# Uniaxial strain along x required for a specified shortest interatomic distance in PbO (P4/nmm)

Objective: find the uniaxial strain along x at which the shortest interatomic distance of PbO (P4/nmm) reaches 2.285 Å, within 0.001 Å. Method: PBEsol calculations in the unnamed plane-wave code. The accessible settings are limited to -3, -2.4, -1.8, -1.2 and 0 %.

Run 1 at 0 %: 2.309 Å. The current value is too high. Since stretching a crystal usually moves its atoms apart, the next run uses −1.2 %. It gives 2.299 Å.

From a straight line through the two latest results, the target falls at roughly −2.88 %. The closest available setting is −3 %. It yields 2.285 Å. This satisfies the tolerance, so no further runs are needed. Total: three runs.